The question for Cs2InBiCl6 (Fm-3m) is at which share of Cl replaced by Br its formation energy reaches -1.380 eV/atom, within 0.020 eV/atom. We answer it with PBE calculations in VASP. Keep in mind that the calculations can only be done at 0, 16.7, 66.7, 83.3 and 100 %.

At 66.7 %, the first result is -1.345 eV/atom. Since the result is too high and a single run gives no direction, we add a run at 0 %, which gives -1.446 eV/atom. The runs at 0 % and 66.7 % fall on either side of the target. A run at 16.7 %, between the two, gives -1.421 eV/atom. Bottom line: no available setting meets the tolerance. The results for neighbours 16.7 % and 66.7 % sit on either side of -1.380 eV/atom. The nearer one is 66.7 %, at -1.345 eV/atom, and a straight-line fit between the two reaches the target at about 44 %.